The aim here is to find the pressure at which the mean nearest-neighbour distance of AlCo (CsCl type) reaches 2.43 Å, within 0.01 Å. The calculations use vdW-DF-cx in VASP. Only the settings 0, 5, 10 and 15 GPa were available for the calculations.

Starting with 0 GPa, we get 2.45 Å.

The value so far is too high. Since pressure usually brings the atoms closer together, the next setting should lie on the side that corrects this, so we try 10 GPa, which gives 2.41 Å.

The straight line through the last two points meets the target at roughly 5.0 GPa. At 5 GPa, the closest available setting, the result is 2.43 Å.

Since the result now agrees with the target within the tolerance, no further runs are needed.